# Mean nearest-neighbour distance of LuYO3 (P3m1) as a function of biaxial strain in the (11-20) plane

Which biaxial strain in the (11-20) plane gives LuYO3 (P3m1) a mean nearest-neighbour distance of 2.2314 Å within 0.0010 Å? Calculations with PET-MAD-S 1.6 in UPET answer this. The accessible settings are limited to -2, -1, 0, +1 and +2 %.

Starting from 0 % gives 2.2403 Å. Because stretching a crystal usually moves its atoms apart, a value that is too high points to -2 % as the next setting. That run gives 2.2235 Å. A straight line through the two latest results crosses the target at roughly -1.1 %. With -1 % as the nearest available setting, the run gives 2.2313 Å. This is within the tolerance, so the search ends after three runs.